**A screen of crystals that contain oxygen by maximum zone-centre phonon frequency without LO shift**

The aim is to find, among 11 crystals that contain oxygen, a crystal whose maximum zone-centre phonon frequency without LO shift is 663.4 cm⁻¹ to within 10.0 cm⁻¹. Candidates were calculated one after another using WC in SIESTA. Earlier calculations provide the bulk modulus for every candidate, as given in the following table.

| candidate | structure | bulk modulus (GPa) |
|---|---|---|
| Ti2N2O | I4/mmm | 179 |
| BaSrHf2O6 | Fm-3m | 176 |
| BaAu2O2 | I4_1/amd | 75 |
| ZnCdO2 | P-4m2 | 127 |
| Cu2O | Pn-3m | 131 |
| ScAlO3 | R-3 | 208 |
| TiZn2PbO6 | R3 | 176 |
| TaNbAl2O8 | Cm | 185 |
| Ba2TiPbO6 | Fm-3m | 150 |
| HfO2 | rutile | 232 |
| MgZnO2 | Pmn2_1 | 110 |

In earlier results for crystals that contain oxygen, crystals with a higher bulk modulus have mostly shown a higher maximum zone-centre phonon frequency without LO shift. This observation is used to choose among the candidates.

The search begins with BaSrHf2O6, which gives 849.1 cm⁻¹. As the result exceeds the target, the search moves to a lower bulk modulus. The next candidate, ZnCdO2 (127 GPa), yields 509.9 cm⁻¹. Linear estimate from the last two points: target at a bulk modulus of about 149 GPa. Closest remaining candidate: Ba2TiPbO6, at 150 GPa. Result: 740.0 cm⁻¹. Linear estimate from the last two results: a bulk modulus of about 142 GPa. The closest remaining candidate is Cu2O, at 131 GPa. It gives 660.3 cm⁻¹. The result falls within the tolerance, so this crystal is the one that was looked for, and the search ends after four runs.